This part of the work searches over share of As replaced by Sb for In3As2P (Pmm2) until its estimated Vickers hardness matches 2.7 GPa to within 0.1 GPa, using SevenNet-l3i5 calculations in SevenNet. The available settings are 25, 50, 75 and 100 %, and nothing in between can be run.

First up is the run at 50 %, which gives 3.2 GPa.
That is too high, and one run doesn't tell us which way to go, so we tried 25 % next. It gives 3.5 GPa.
A straight line through the last two runs reaches the target at about 92 %. The nearest setting we can use is 100 %, which gives 2.6 GPa.
That is within the tolerance, so the search ends here after three runs.